We want to find, among 13 crystals of space group Cmm2, one whose minimum direct gap is 1.2 eV to within 0.1 eV. Each candidate is calculated in turn with PBEsol in VASP 6.6.1.

We start from the volume per atom of each candidate, which earlier calculations provide, as shown in the following table.

| candidate | volume per atom (Å³) |
|---|---|
| SiGe2SnO8 | 9.7 |
| MgCdB4H16 | 8.7 |
| Mg3Zn3Cd2S8 | 21.8 |
| Ba3ZrTi2O9 | 13.5 |
| ZnCdB4H16 | 8.4 |
| TaCu3Se2S2 | 21.0 |
| NbCu3S2O2 | 18.4 |
| NbVIr2O8 | 10.7 |
| MgCd3Se2S2 | 25.9 |
| ZrSiGe2O8 | 9.9 |
| Zn3PbSe2S2 | 23.2 |
| Sc3Al3Ga2P8 | 22.2 |
| Sc3In5N8 | 15.0 |

For crystals of space group Cmm2, earlier results suggest that the volume per atom and the minimum direct gap mostly move in opposite directions, so those with a larger volume per atom tend to have a smaller minimum direct gap. This guides the choice. Starting with NbCu3S2O2, the minimum direct gap is 1.6 eV. The target lies below this value. The next crystal should have a larger volume per atom, and TaCu3Se2S2, at 21.0 Å³, is chosen. Its result is 2.1 eV. The value for TaCu3Se2S2 moved against the expected direction, so the volume per atom is not all that counts here. We proceed with the remaining candidates. Because the result is too high, we choose MgCd3Se2S2 next, whose volume per atom of 25.9 Å³ is larger. Its value is 1.2 eV. Since the result agrees with the target value, 1.2 eV, within the tolerance, this is the crystal we wanted.